## BiSbTe3 (single layer): adjusting biaxial strain in its plane to reach a given ionisation energy

The question is which biaxial strain in its plane gives BiSbTe3 (single layer) an ionisation energy of 5.282 eV, allowing a deviation of 0.007 eV. I answer it with VASP, at the PBEsol level. For this question I am restricted to runs at 0, +0.5, +1 and +2 %.

At 0 % the result is 5.140 eV. I began at an extreme setting, and the value came out too low. That leaves the settings on a single side, and of these I take +0.5 % next. The result is 5.178 eV. The linear estimate through the last two points is +1.87 %. Taking the nearest available setting, +2 %, I obtain 5.278 eV. This is within the tolerance, so I stop here.

All runs mentioned above appear in the following table in the order of their making.

<table>
<tr><th>strain (%)</th><th>ionisation energy (eV)</th></tr>
<tr><td>0</td><td>5.140</td></tr>
<tr><td>0.5</td><td>5.178</td></tr>
<tr><td>2</td><td>5.278</td></tr>
</table>